Search over thickness of a film with (0001) faces for Ti (hcp): the work function should come to 4.50 eV within 0.01 eV. Calculations: r2SCAN, the unnamed code. Only the settings 4.6, 6.9, 9.2 and 11.5 Å are open for runs.

At 11.5 Å the calculation gives 4.59 eV. With the first run at one end of the range and its value too high, there is only one direction left to search. 6.9 Å comes next and yields 4.51 eV. That is near enough to 4.50 eV, so the search ends after two runs.